Selecting from crystals that contain arsenic by maximum zone-centre phonon frequency without LO shift

Here the question is which of 8 crystals that contain arsenic reaches a maximum zone-centre phonon frequency without LO shift of 397.0 cm⁻¹, within 8.0 cm⁻¹. The candidates are calculated with SevenNet-l3i5 in SevenNet, one at a time.

Earlier calculations already give the volume per atom of each candidate, as listed in the table below.

```
candidate,structure,volume per atom (Å³)
Ga3SbAsP,P3m1,24.46
In4Sb3As,P-4m2,34.78
In4SbAs3,Cmmm,25.07
Na3AsTe4,P-42_1c,31.33
Li2In2Sn2Sb3As,Fmm2,30.83
TaNbAsP,Cm,17.01
Al7As4P3,C2,22.20
Mn3Ni3AsP2,P-6,11.93
```

In earlier results for crystals that contain arsenic, the volume per atom and the maximum zone-centre phonon frequency without LO shift have mostly moved in opposite directions, so that a larger volume per atom usually means a lower maximum zone-centre phonon frequency without LO shift. We follow this pattern when choosing the next candidate.

The first candidate is Na3AsTe4, with a maximum zone-centre phonon frequency without LO shift of 219.3 cm⁻¹.

As the value falls short of the target, a crystal with a smaller volume per atom is chosen next. This is TaNbAsP, at 17.01 Å³, and the result is 353.3 cm⁻¹.

A linear estimate from the two most recent results suggests a volume per atom of roughly 12.34 Å³. The closest candidate left is Mn3Ni3AsP2, at 11.93 Å³, which yields 397.5 cm⁻¹.

This crystal therefore meets the target, and the search stops after three runs.